The aim here is to find, among 12 crystals that contain mercury, one with an effective hole mass of 1.0 mₑ to within 0.1 mₑ. Each candidate is calculated in turn using PBEsol in GPAW. The table below summarizes what earlier calculations give for the band gap of each candidate.

```
candidate,structure,band gap (eV)
Hg2PbSeS2,I-4m2,0.502
Zn2CdHgTe4,Cm,0.455
Mg5ZnHg2Te4S4,P1,0.407
ZnHgPI,Pmm2,1.168
Be2HgSeS2,Imm2,1.194
MgHgHF3,Cmcm,2.867
Zn3CdHgTe5,Cc,0.636
Ag2HgI4,P-42m,1.022
MgZn2HgS4,P3m1,0.994
CuAgHgSiS4,I-4,0.403
CdHgSn2Te4,Cm,0.403
Zn2HgTe3,P3m1,0.279
```

For crystals that contain mercury, a larger band gap has mostly gone along with a larger effective hole mass in earlier results. That trend guides which candidate to try.

Starting with CuAgHgSiS4, the calculation gives 0.3 mₑ.

The value falls short, so we move to Be2HgSeS2, with a larger band gap of 1.194 eV, and obtain 0.7 mₑ.

The last result is too low, which points to a crystal with a larger band gap. For MgHgHF3, with 2.867 eV, we get 2.0 mₑ.

The search ended without a match. Going by the results so far and the rule that guided the search, the wanted crystal should have a band gap between 1.194 eV and 2.867 eV, but none of the untried candidates falls in that range. The closest result was that of Be2HgSeS2, at 0.7 mₑ.